Sought: one of 14 crystals that contain selenium with a minimum direct gap of 1.354 eV, within 0.060 eV. Candidates are calculated one at a time with HSE06@PBE in GPAW. Geometries come from a prior relaxation with PBE+D3(BJ).

Each candidate is listed with its known mean atomic mass:

```
candidate	structure	mean atomic mass (u)
In8TeSe6S	R3m	97.00
GeAsSe	Pnna	75.51
Bi4TeSe5	C2/m	135.84
W2Se3S	P2_1/m	106.11
GaIn3Se4	Pm	91.26
Zr2Se3S	P-3m1	75.24
W2Mo2Se7S	Cm	95.37
ZrHf2SeS5	Cm	76.39
Mo2TeSeS2	Cm	77.10
HfPt2Se5S	Cm	110.62
Al4Se3S	P-6m2	47.11
GaIn2Se3	Cm	89.38
ZnSe	P4/nmm	72.18
HfSeS	R3m	96.51
```

Earlier results for crystals that contain selenium show that a higher mean atomic mass mostly goes with a smaller minimum direct gap. This guides the choice of candidates.

The first candidate is GeAsSe, with a minimum direct gap of 2.013 eV.

Too high. Next is a crystal with a higher mean atomic mass: In8TeSe6S, at 97.00 u. It gives 0.903 eV.

Following a linear estimate, the target should lie at a mean atomic mass of about 88.27 u. No remaining crystal is closer to this than GaIn2Se3, at 89.38 u. Its result is 0.941 eV.

The result lies below the target, so ZrHf2SeS5 is tried next, as its mean atomic mass is lower (76.39 u). It gives 1.863 eV.

The last two results, joined by a straight line, suggest a mean atomic mass of about 83.56 u. The nearest candidate still available is Mo2TeSeS2 at 77.10 u. It gives 1.780 eV.

The search found no match. By the results and the search rule, the wanted crystal should have a mean atomic mass from 77.10 u to 89.38 u, and no untried candidate lies in that range. The closest result was 0.941 eV, for GaIn2Se3.